Search over biaxial strain in the (001) plane for a target Drude plasma energy in Ag (fcc)

We search for the biaxial strain in the (001) plane at which the Drude plasma energy of Ag (fcc) reaches 9.208 eV within 0.005 eV, using PBEsol calculations in the unnamed plane-wave code. The available settings are limited to -3, -2, -1 and 0 %.

Our starting point is -2 %, with a result of 9.251 eV.

Since one run alone does not reveal the direction and the value is too high, we try 0 % next and obtain 9.197 eV.

Since the results at -2 % and 0 % bracket the target, we calculate at -1 % in between and obtain 9.211 eV.

This value is within the tolerance, which ends the search.

The table that follows gives each run described above, in chronological order.

```
strain (%)  Drude plasma energy (eV)
-2                             9.251
0                              9.197
-1                             9.211
```